Finding the pressure that gives SrSe (rock salt) a chosen isotopically pure lattice thermal conductivity at 300 K

We seek the pressure at which SrSe (rock salt) has an isotopically pure lattice thermal conductivity at 300 K of 23.1 W/(m K), to within 1.0 W/(m K). The answer comes from PBEsol calculations run in VASP. No settings other than 0, 2, 4 and 6 GPa can be run.

Starting at 0 GPa, the calculation returns 15.9 W/(m K). The opening run, at an outermost setting, returned a value below the target. All remaining candidates lie on one side of it. The search continues with 2 GPa, which gives 21.0 W/(m K). The last change brought the value closer without reaching the target. A further step to 4 GPa gives 25.8 W/(m K). The settings 2 GPa and 4 GPa are neighbours, and their results enclose the target of 23.1 W/(m K). Both fall outside the tolerance. Of the two, 2 GPa is closer, with 21.0 W/(m K). The target would be reached at about 2.9 GPa on a straight line between them.